**Locating the strain along [100] under uniaxial stress that yields a desired density for Hf2Ti7 (Amm2)**

At which strain along [100] under uniaxial stress does the density of Hf2Ti7 (Amm2) reach 7.16 g/cm³, within 0.01 g/cm³? We answer this with AM05 calculations in VASP 6.6.1. No setting other than 0, +1, +2 and +3 % can be sampled.

Starting from 0 %, the calculation gives 7.25 g/cm³. +1 % is chosen next because the value is too high and stretching a crystal usually lowers its density. This run gives 7.21 g/cm³. Linear estimation from the two latest runs gives about +2.2 %. The nearest available setting is +2 %, which returns 7.16 g/cm³. This value falls inside the tolerance, which concludes the search.

All runs described above are listed below in the order performed.

| strain (%) | density (g/cm³) |
|---|---|
| 0 | 7.25 |
| 1 | 7.21 |
| 2 | 7.16 |